**Adjusting pressure to reach a target density for HC2 (P2_1/c)**

Which pressure gives HC2 (P2_1/c) a density of 1.625 g/cm³, within 0.020 g/cm³? Each run is an rVV10 calculation in the unnamed plane-wave code. Calculations can be done at 0, 2, 4 and 6 GPa only.

At 0 GPa the calculation gives 1.464 g/cm³. Current value: too low. It is known that pressure raises the density. This points to 4 GPa as the next setting, and it gives 1.709 g/cm³. Drawing a straight line through the last two results gives about 2.6 GPa. 2 GPa is the nearest setting and yields 1.615 g/cm³. That lies close enough to the target of 1.625 g/cm³, and the search stops here after three runs.